Which strain along [001] under uniaxial stress brings the mean nearest-neighbour distance of Al3SbAs2 (I-4m2) to 2.5350 Å, within 0.0004 Å? Calculations with PBE, carried out in GPAW, settle this. The available runs are limited to -1.5, -0.75, 0, +0.75 and +1.5 %.

We begin at 0 %. The result is 2.5326 Å. The value so far is too low. It is known that stretching a crystal usually moves its atoms apart. The next setting is therefore +1.5 %, on the side this points to. It gives 2.5373 Å. A linear estimate from the last two runs puts the target near +0.77 %. We run at +0.75 %, the closest available setting, and obtain 2.5349 Å. This meets the target of 2.5350 Å within the tolerance. The search stops after three runs.